This entry determines the strain along [11-20] under uniaxial stress at which CaMg2Sb2 (P-3m1) attains a minimum direct gap of 1.39 eV, within a tolerance of 0.01 eV. The calculations use revPBE and were run in ABINIT 10.8.3. These calculations start from structures that had been relaxed with PBE. Only the settings -1, -0.5, 0, +0.5 and +1 % are accessible to calculation.

The search begins at 0 %, where the value obtained is 1.46 eV. This is too high. Since a single run does not show in which direction to proceed, a second run is made at -0.5 %. It gives 1.50 eV.

Drawing a straight line through the two most recent results, one expects the target at roughly +0.88 %. At +1 %, the nearest setting to this, the value is 1.39 eV. The result is thus close enough to the target, and the search is complete after three runs.